The aim here is to find the biaxial strain in the (001) plane at which MgF2 (rutile) has a maximum zone-centre phonon frequency without LO shift of 506.9 cm⁻¹, to within 2.0 cm⁻¹. The runs were done with PBE in VASP. Calculations are available only at the following settings: -1.6, -0.8, 0, +0.8 and +1.6 %.

The first run, at 0 %, gives 492.6 cm⁻¹. The result lies below the target. To learn which way to move, a second run was made at -1.6 %, and it gives 513.1 cm⁻¹. From the last two runs, a linear estimate places the target at about -1.12 %. At -0.8 %, the closest available setting, the result is 502.6 cm⁻¹. The search ends without a match. Settings -1.6 % and -0.8 % sit next to each other and bracket the target of 506.9 cm⁻¹, yet both miss it by more than the tolerance. Of the two, -0.8 % comes closest at 502.6 cm⁻¹, and linear interpolation puts the target at roughly -1.13 %.